## Which pressure gives Sb (Pm-3m) the wanted Fermi velocity

Finding the pressure at which the Fermi velocity of Sb (Pm-3m) is 16.44 ×10⁵ m/s, within 0.01 ×10⁵ m/s, took several LDA calculations in Quantum ESPRESSO, which I describe below. I should add that I can only run the calculations at 0, 0.5, 1, 1.5 and 2 GPa and at nothing in between.

At 0 GPa, the first calculation came out at 16.28 ×10⁵ m/s. Since the starting run sat at the extreme end of the range and its result was already too low, the search could only move the other way. I tried 1 GPa next and got 16.39 ×10⁵ m/s. Drawing a straight line through the last two results puts the target at roughly 1.45 GPa. The closest setting I could use was 1.5 GPa, and there the result was 16.44 ×10⁵ m/s. Since this lies within the tolerance, the search was complete after three runs.